Searching over the biaxial strain in the (110) plane for a wanted density of BaCaNb2O6 (P4/mmm)

At which biaxial strain in the (110) plane does the density of BaCaNb2O6 (P4/mmm) reach 5.87 g/cm³, within 0.01 g/cm³? We answer this with calculations using PBEsol in VASP 6.6.1. Only a fixed set of settings is available. These are -1.5, -0.75, 0, +0.75 and +1.5 %.

A first run at +0.75 % gives 5.78 g/cm³. Our value is too low. It is known that stretching a crystal usually lowers its density. This points to -0.75 % as the next setting. With -0.75 %, the value is 5.87 g/cm³. This value is close enough to the target. No further runs are needed.